# Setting the in-plane stress of TaW4 (C2/m): a search over biaxial strain in the (001) plane

Target: an in-plane stress of -6.596 GPa for TaW4 (C2/m), within 1.000 GPa. Variable: biaxial strain in the (001) plane. Method: PBE in CP2K. Runs are available only at -2.4, -1.2, +1.2 and +2.4 %.

Run 1 at -2.4 % yields -11.874 GPa. The last result was too low. Given that more stretching needs more tensile stress, +1.2 % is chosen next. It yields 5.317 GPa.

From a straight line through the two latest results, the target is expected near -1.3 %. At -1.2 %, the nearest setting available, the result is -6.056 GPa. This is within tolerance. The search ends.

The table gives every run in chronological order.

| strain (%) | in-plane stress (GPa) |
|---|---|
| -2.4 | -11.874 |
| 1.2 | 5.317 |
| -1.2 | -6.056 |